The aim of this series of runs is to find the thickness of a film with (10-10) faces at which the ionisation energy of ScInS3 (P6_3/mmc) reaches 6.22 eV, within 0.03 eV. Each run is a PBE calculation in VASP 6.6.1. Because runs are possible only at 3.6, 7.2, 10.8 and 14.4 Å, any setting outside this list lies beyond what the data set can address.

The first run, at 14.4 Å, gives 5.58 eV. The search began at one end of the settings, where the result turned out too low. Only one direction was left open after that, and the following run, at 10.8 Å, gave 5.76 eV.

That step moved toward the target without reaching it. Going further in the same direction, the run at 3.6 Å gives 6.23 eV. The result falls within the tolerance around the target 6.22 eV, which ended the search after three runs.